Tuning the biaxial strain in the (10-10) plane to reach a chosen maximum zone-centre phonon frequency without LO shift in CoRh (WC type)

Which biaxial strain in the (10-10) plane brings the maximum zone-centre phonon frequency without LO shift of CoRh (WC type) to 297.35 cm⁻¹? We accept anything within 4.00 cm⁻¹. To find out, we run PBEsol in the unnamed plane-wave code. Nothing between the listed points is computed. The available settings are -2.4, -1.2, 0, +1.2 and +2.4 %.

We start at 0 %. The result is 280.68 cm⁻¹.

The result is too low. We need a second point to see the trend. At -1.2 % we get 297.93 cm⁻¹. That result falls inside the tolerance. The search ends here, with two runs in total.